**Identification of a crystal with a target transverse speed of sound among crystals that contain rubidium**

The question to be answered is which of 12 crystals that contain rubidium has a transverse speed of sound of 1.514 km/s, within 0.030 km/s. The transverse speed of sound is calculated for one candidate at a time with PET-OMat-S in UPET.

The table below lists the mean nearest-neighbour distance of the candidates, taken from earlier calculations.

```
candidate,structure,mean nearest-neighbour distance (Å)
Rb2Sn4Br5Cl5,Cm,2.82
RbCaF3,cubic perovskite,2.45
Rb2SiF6,Fm-3m,2.02
CsRb3Ga4S8,C2,2.62
Rb3NaH4,Pmmm,2.79
Rb2WI6,Fm-3m,3.07
Rb2KAsF6,Fm-3m,2.36
RbKSr6,P-6m2,4.29
Rb2WCl6,Fm-3m,2.67
Rb3Ag3As2,R-3m,2.97
Rb2WBr6,Fm-3m,2.84
Rb2Pt3Se2S2,Fmm2,2.70
```

Earlier results for crystals that contain rubidium show a tendency for a larger mean nearest-neighbour distance to go with a lower transverse speed of sound, and this tendency guides the search.

For Rb2Pt3Se2S2, taken first, the transverse speed of sound comes out as 0.816 km/s.

Since the result falls short of the target, the next candidate should have a smaller mean nearest-neighbour distance. Rb2SiF6 is chosen (2.02 Å), and 1.519 km/s is obtained.

This result is within the tolerance of the target, so the search among the crystals is complete.